At which biaxial strain in the (001) plane does the volume per atom of VPd3 (I4/mmm) reach 14.518 Å³, within 0.020 Å³? We answer this with PET-OMat-S calculations in UPET 0.3.1. The setting must come from the list -1, 0, +1 and +2 %, as these are the only values at which a run is possible.

We start the search at 0 %, which gives 14.620 Å³. The value so far is too high. Since stretching a crystal usually gives it more volume, the next run moves to −1 %, which gives 14.518 Å³. The result is close enough to the target of 14.518 Å³, so no further run is needed.